You wanted to know what share of Si replaced by Sn brings the mean nearest-neighbour distance of Si (P6_3/mmc) to 2.701 Å, give or take 0.050 Å. I ran PET-MAD-S 1.6 calculations in UPET to find out. Bear in mind that the only settings available for runs are 0, 12.5, 50, 75 and 100 %.

The first run, at 0 %, gave 2.355 Å. The first run used a setting at one end of the range, and its result was too low. That leaves only the settings on one side, so I tried 12.5 % next, which gave 2.385 Å. That was the right direction but not far enough. Continuing to 75 % gave 2.620 Å. A straight line through the last two runs reaches the target at about 97 %. The nearest available setting is 100 %, which gave 2.846 Å. So the search ends without a match. The target, 2.701 Å, falls between the results for the neighbouring settings 75 % and 100 %, and neither is within the tolerance. The closest result is 2.620 Å, for 75 %. On a straight line between the two, the target would be met at about 84 %.